The biaxial strain in the (001) plane is sought at which CsCu2Cl3 (Cmcm) has a density of 3.89 g/cm³, to within 0.01 g/cm³. The density is calculated with r2SCAN using VASP. Runs can be performed at -0.8, 0, +0.8 and +1.6 %, and at no other setting.

Run 1 is made at 0 % and gives 3.86 g/cm³.
It is known that stretching a crystal usually lowers its density. As the value was too low, the search moved to -0.8 %, and the result was 3.90 g/cm³.
The result agrees with the target of 3.89 g/cm³ within the tolerance, so no further runs were made.
An interpolation between runs places exactly 3.89 g/cm³ at about -0.600 %.